## Finding the strain along [0001] under uniaxial stress that gives MnGaPtOs (R3m) the wanted density

The question here is at which strain along [0001] under uniaxial stress the density of MnGaPtOs (R3m) reaches 14.580 g/cm³, within 0.020 g/cm³. I answer it with calculations using PBE in VASP. The calculations can be set up at 0, +1.5, +3 and +4.5 %, and at no other settings.

The first run, at 0 %, gives 14.783 g/cm³.

So far the result is too high. It is known that stretching a crystal usually lowers its density. That points to +1.5 % as the next setting, and it gives 14.678 g/cm³.

From the last two runs, a linear estimate gives +2.9 %. The closest setting available is +3 %, and it gives 14.576 g/cm³.

The target of 14.580 g/cm³ is now met within the tolerance, so the search ends after three runs.